# Selecting from crystals that contain phosphorus by their Debye temperatures

The task is to find, among 8 crystals that contain phosphorus, one whose Debye temperature is 392.8 K within 10.0 K. Candidates are calculated one by one with PET-OMat-S, using UPET.

For every candidate the volume per atom is already known from earlier calculations. The table below collects these values.

| candidate | structure | volume per atom (Å³) |
|---|---|---|
| Ba2PbP2 | Cmc2_1 | 33.1 |
| InB4P5 | Cm | 13.9 |
| Al2Ga3As4P | Cm | 23.1 |
| Ru4AsP | P4mm | 14.3 |
| AlGaInP3 | Cm | 22.6 |
| Al7As2P3N2 | Imm2 | 17.9 |
| B3AsP2 | Pmm2 | 12.5 |
| Al2SbP | P-4m2 | 25.2 |

For crystals that contain phosphorus, earlier results link a larger volume per atom to a lower Debye temperature in most cases. The choice of the next candidate follows this rule.

The first candidate is Al2SbP, whose Debye temperature comes out at 362.6 K. The result lies below the target. The next candidate therefore has a smaller volume per atom, namely Al2Ga3As4P at 23.1 Å³, and gives 357.9 K. The result for Al2Ga3As4P moved away from the target, against the rule of thumb, so the volume per atom is evidently not all that counts. The search therefore continues. Since the value falls short of the target, the search moves to AlGaInP3, whose volume per atom of 22.6 Å³ is smaller. Its result is 386.8 K. This crystal is the one sought, and the search ends after three runs.